## Crystals of space group Cm: selection of a crystal with a given formation energy

This search concerns 10 crystals of space group Cm, of which one with a formation energy within 0.02 eV/atom of -0.09 eV/atom is to be found. Each candidate is evaluated separately in CP2K with revPBE+D3(BJ).

The candidates and their previously known mean atomic masses are as follows.

```
candidate     mean atomic mass (u)
Ga2AsP                          61
Al6As2PN3                       32
AlB2AsN2                        25
In6Te2C3S                       84
Ga2SbP                          73
GaIn2Sb2As                     103
GaIn2BiSb2                     125
Ge2SnPbAs2P2                    85
GeSnAsP                         74
AlIn2AsP2                       66
```

In earlier results for crystals of space group Cm, the mean atomic mass and the formation energy mostly rise together: a higher mean atomic mass goes with a higher formation energy. This trend is used in selecting the next candidate.

The search begins with GaIn2BiSb2, giving 0.01 eV/atom.

Since the value was above the target, GaIn2Sb2As was tried next, with a lower mean atomic mass of 103 u. The result was -0.08 eV/atom.

A suitable crystal has been found in GaIn2Sb2As, with -0.08 eV/atom, after two runs in total.